Tuning the ionisation energy of Al3Sb2As (P3m1) through the thickness of a film with (11-20) faces

The question is at which thickness of a film with (11-20) faces the ionisation energy of Al3Sb2As (P3m1) reaches 5.017 eV, within 0.010 eV. It is answered by PBEsol calculations in GPAW. The runs are restricted to 4.2, 6.4, 8.5 and 10.6 Å.

The first run is made at 6.4 Å, and 5.080 eV is obtained.

This is too high, and with one run it is not yet known which way to go. A second run is made at 8.5 Å, giving 5.023 eV.

The target of 5.017 eV is reached within the tolerance. No further settings were tried.